# Finding the biaxial strain in the (001) plane that gives ZrHf4N5 (I4/mmm) a chosen in-plane stress

The in-plane stress of ZrHf4N5 (I4/mmm) is to be brought to −17.38 GPa, within 1.00 GPa, by choosing the biaxial strain in the (001) plane. LDA calculations in VASP 6.6.1 are used. Calculations are available only at -2, -1, +1 and +2 %.

At +2 %, the first result is 12.85 GPa.

The last result was too high. In general, more stretching needs more tensile stress. This led to −1 % as the next setting, with a result of −7.93 GPa.

The last two runs define a straight line. It meets the target at about −2.4 %. The next run is at −2 %, the nearest setting. The result is −17.14 GPa.

At −2 %, the result of −17.14 GPa meets the target of −17.38 GPa. The search ends after three runs.